Which of 13 crystals that contain aluminium has a formation energy of -0.82 eV/atom, within 0.10 eV/atom? To answer this, the formation energy is calculated for one candidate at a time with SevenNet-0 in SevenNet. The following table lists the volume per atom of the candidates, drawn from calculations carried out earlier.

| candidate | structure | volume per atom (Å³) |
|---|---|---|
| Al8CoCu3 | C2 | 14.618 |
| AlGa4SbAs4 | R3m | 24.830 |
| ScAl2GaO6 | Pm | 10.784 |
| Al2GaInN4 | P3m1 | 12.218 |
| AlIn3Bi2P2 | P1 | 30.902 |
| Al3Cu | Cu3Au type | 15.021 |
| AlIn3O6 | R-3 | 12.114 |
| ZnAl2O4 | Cmcm | 8.996 |
| BaAl2SnO6 | P4/mmm | 11.231 |
| LaSc5Al2O12 | Cm | 11.941 |
| AlInCu2O4 | C2/m | 12.265 |
| Al4Ni3Ru | P4/mmm | 12.464 |
| AlB5Sb6 | Cm | 19.752 |

In earlier results for crystals that contain aluminium, a higher formation energy was mostly found where the volume per atom was larger. This relation, limited to crystals that contain aluminium, is used to select candidates.

1. The first calculation, for AlIn3O6, yields -1.89 eV/atom.
2. Too low, so the search moves to a larger volume per atom. AlB5Sb6, at 19.752 Å³, yields 0.32 eV/atom.
3. A straight line through the last two results puts the target at a volume per atom of about 15.812 Å³. Of the candidates left, Al3Cu comes closest (15.021 Å³), and it gives -0.03 eV/atom.
4. The value is too high. A crystal with a smaller volume per atom is taken next, Al2GaInN4 (12.218 Å³), and gives -0.76 eV/atom.

The crystal sought has therefore been found, after four runs.